# Screening crystals of space group P6_3/mmc that contain fluorine for a given volume per atom

Among 10 crystals of space group P6_3/mmc that contain fluorine, the search looks for a volume per atom of 16.1 Å³, allowing 0.3 Å³. Each candidate is calculated separately with PBE in VASP 6.6.1. Known beforehand for all candidates is the mean atomic mass, given here:

| candidate | mean atomic mass (u) |
|---|---|
| K2WF | 70.3 |
| V3F | 43.0 |
| SiF | 23.5 |
| Li3SF | 14.4 |
| CuF | 41.3 |
| Sn2F | 85.5 |
| Sc2F3 | 29.4 |
| KBF3 | 21.4 |
| CdF2 | 50.1 |
| As2F | 56.3 |

The choice of the next candidate follows a trend from earlier results for crystals of space group P6_3/mmc that contain fluorine: where the mean atomic mass is higher, the volume per atom is mostly larger as well.

For KBF3, the first candidate, the volume per atom is 13.3 Å³. Since the value is below the target, the search moves to a higher mean atomic mass. CuF, at 41.3 u, yields 12.7 Å³. The result for CuF runs against the expected trend. The mean atomic mass does not fully determine the outcome. Further candidates follow. Since the value is below the target, the search moves to a higher mean atomic mass. K2WF, at 70.3 u, yields 19.5 Å³. A straight line through the last two results puts the target at a mean atomic mass of about 55.8 u. Of the remaining candidates, As2F comes nearest (56.3 u) and gives 16.2 Å³. This crystal is the one sought, and the search stops after four runs.